The question here is at which thickness of a film with (001) faces the band gap of RbCl (rock salt) reaches 4.594 eV, to within 0.005 eV. We answer it with LDA calculations in VASP 6.6.1. Keep in mind that a different method, r2SCAN, was used to relax the crystal structures before these calculations were done. The calculations can only be run at the following settings: 6.7, 10, 13.4 and 16.7 Å.

A first run at 16.7 Å returns 4.502 eV. With the starting setting at one extreme and its result too low, the remaining options all lay in one direction. Following that direction, 10 Å was run next and gave 4.544 eV. The last step went the right way, but not far enough, so we go further, to 6.7 Å. This gives 4.594 eV. That is close enough to the target of 4.594 eV, and no further runs were needed. In total the search took three runs.